**Searching crystals that contain germanium for a wanted formation energy**

We search 9 crystals that contain germanium for one whose formation energy equals -0.58 eV/atom within 0.08 eV/atom. Each candidate in turn gets a calculation with vdW-DF-C09 in SIESTA 5.4.2.

Each candidate comes with a known mean atomic mass, as listed below:

| candidate | structure | mean atomic mass (u) |
|---|---|---|
| Si2GeSn5 | Cm | 90.29 |
| TiGe | NiAs type | 60.25 |
| ZrTiGe2 | Cmmm | 71.09 |
| Zn2GeO4 | spinel | 38.20 |
| Si3Ge3N8 | Pm | 29.59 |
| Ge4Pb7C3 | R3m | 126.93 |
| MgGe2SnO7 | C2 | 36.39 |
| Mg3ZnGe2O8 | R-3m | 29.40 |
| Ge4PbS5 | I4/mmm | 65.80 |

Earlier results for crystals that contain germanium show that those with a higher mean atomic mass mostly have a higher formation energy, and this guides the choice of the next candidate.

A first calculation for Zn2GeO4 yields -1.69 eV/atom.

This is too low, so the next candidate has a higher mean atomic mass: ZrTiGe2, with 71.09 u. It gives -0.60 eV/atom.

This crystal is therefore the one the search looks for.